Using VASP 6.6.1 and HSE06, we sought the pressure at which the lattice parameter a of Ag (bcc) comes to 3.287 Å, with a tolerance of 0.006 Å. Runs are available only at 0, 2.5, 5, 7.5 and 10 GPa.

First result: 3.220 Å, at 7.5 GPa. The value so far is too low. Since pressure usually shortens the lattice parameters, the next setting is 2.5 GPa, which gives 3.268 Å. A linear estimate from the last two runs puts the target at about 0.5 GPa, so we run the closest setting, 0 GPa, and get 3.298 Å. No setting meets the target. 0 GPa and 2.5 GPa are neighbouring settings whose results bracket 3.287 Å, but neither is within tolerance. The closest is 0 GPa, with 3.298 Å, and a straight line between the two reaches the target at about 0.9 GPa.

All runs, in the order made:

\begin{tabular}{lr}
\hline
pressure (GPa) & a (Å) \\
\hline
7.5 & 3.220 \\
2.5 & 3.268 \\
0 & 3.298 \\
\hline
\end{tabular}